The question addressed is at which pressure the band gap of PbSe (rock salt) comes to 0.22 eV, within 0.03 eV. It is answered with PBE calculations in the unnamed code. No settings other than -2, -1, 0, 0.9, 2.1 and 4.5 GPa can be used for runs.

The first run, at 0 GPa, gives 0.43 eV. The value lies above the target. To establish the direction, a further run is made at −2 GPa, which gives 0.56 eV. A straight line through the last two runs reaches the target at about 3.23 GPa. The nearest available setting, 2.1 GPa, gives 0.30 eV. From a straight line through the two most recent results, the target is expected near 3.36 GPa. At 4.5 GPa, the closest available setting, 0.17 eV is obtained. No setting gives a result within the tolerance. The target of 0.22 eV lies between the results for the neighbouring settings 2.1 GPa and 4.5 GPa, but neither is close enough. The closest is 4.5 GPa, with 0.17 eV. A straight line between the two results reaches 0.22 eV at about 3.58 GPa.

All runs described above are listed below in the order in which they were made.

| pressure (GPa) | band gap (eV) |
|---|---|
| 0 | 0.43 |
| −2 | 0.56 |
| 2.1 | 0.30 |
| 4.5 | 0.17 |